This search looks for the pressure at which WSiO5 (I4mm) has a change in volume per atom of -8.4 %, within 0.4 %. Each run uses PBEsol in GPAW 26.7.0. Runs are available only at 5, 10, 15 and 20 GPa.

Run one is at 20 GPa and gives -11.1 %. The starting setting was the most extreme one available. Its value fell short of the target. Settings on the far side do not exist, so the search moved the other way. With 10 GPa, the value is -5.8 %. A straight line through the last two runs reaches the target at about 14.9 GPa. The nearest available setting is 15 GPa. It gives -8.5 %. No further runs are needed. The tolerance is met.